Matching a required transverse speed of sound within a set of crystals of space group Pm

The task is to pick out, from 10 crystals of space group Pm, a crystal whose transverse speed of sound is 6.8 km/s within 0.2 km/s. Candidates are run one after another with PET-OMAD-S+D3(BJ) in UPET 0.3.1.

Each candidate's mean atomic mass, known beforehand, is listed below.

```
candidate      mean atomic mass (u)
Al3GaInAs5                     64.0
Si7SnC8                        25.7
Mg3Zn4CdS8                     44.0
Hf5GeN8                        76.9
Ga4In4As7P                     80.8
Cs4Pb4BrCl11                   91.5
Al5Ga2In3As10                  68.4
Si7PbC8                        31.2
Y2Sc4GaInN8                    40.9
Si7GeC8                        22.8
```

In earlier results for crystals of space group Pm, a lower transverse speed of sound was mostly found together with a higher mean atomic mass. This steers the choice.

1. For Al5Ga2In3As10, taken first, the calculated transverse speed of sound is 2.6 km/s.
2. Since the last result is too low, tried Si7GeC8 (a lower mean atomic mass, 22.8 u) and got 6.9 km/s.

Match found: this is the crystal that was looked for. Search closed.